For ZrO2 (P4_2/nmc), the electronic permittivity is to be brought to 5.60, within 0.01, by choice of biaxial strain in the (001) plane. Each run is a calculation with PBE in VASP. The calculations are restricted to the settings 0, +1.2, +2.4 and +3.6 %.

The first run, at 0 %, gives 5.49. The first run, made at the end of the available range, gave too low a value. This leaves the settings on one side only. Of these, +2.4 % is next, and it yields 5.55. A straight line through the last two runs reaches the target at about +4.4 %. The nearest available setting is +3.6 %, which gives 5.59. This meets the target 5.60 within the tolerance. The search ends, having taken three runs.